## Biaxial strain in the (0001) plane and the band gap of Ga5As4P (R3m)

The runs below seek the biaxial strain in the (0001) plane at which Ga5As4P (R3m) has a band gap of 0.89 eV, within 0.01 eV. All of them were carried out with r2SCAN in VASP. Calculations in this data set can be run only at 0, +0.5, +1 and +1.5 %, and no intermediate settings are available.

The initial run is made at 0 % and gives 1.13 eV. The search began at one end of the settings, where the result turned out too high. Only one direction was left open after that, and the following run, at +1 %, gave 0.99 eV. According to a linear estimate based on the last two runs, the target is reached at about +1.71 %. The nearest available setting is +1.5 %, where the result is 0.89 eV. This is within the tolerance of the target, so the search ended here after three runs.